At which biaxial strain in the (001) plane does the band gap of Zr3TiO8 (I-42m) come to 5.056 eV, within 0.009 eV? This is determined by calculations with HSE06 in VASP. Runs can only be made at the following settings: -0.8, 0, +0.8 and +1.6 %.

Run 1 at 0 %: 5.183 eV. Above target. A run at −0.8 % is added to determine the direction and returns 5.228 eV. By a linear estimate the target lies at about +2.26 %. The nearest setting, +1.6 %, is run next and gives 5.055 eV. This agrees with the target within tolerance, which ends the search.